The minimum direct gap of Zn2GeSnO6 (R3) depends on the biaxial strain in the (0001) plane. We look for the setting that gives 2.16 eV, within 0.03 eV. Each run uses LDA in VASP. We restrict the search to the settings we can compute, which are -2.4, -1.2, 0, +1.2 and +2.4 %.

At +1.2 % the calculation gives 2.03 eV. This is below the target. We do not yet know the direction, so a second run at +2.4 % follows. It yields 1.87 eV. The last two runs give a linear estimate of about +0.2 %. We choose 0 %, the closest setting, and find 2.17 eV. This meets the target of 2.16 eV. The search ends.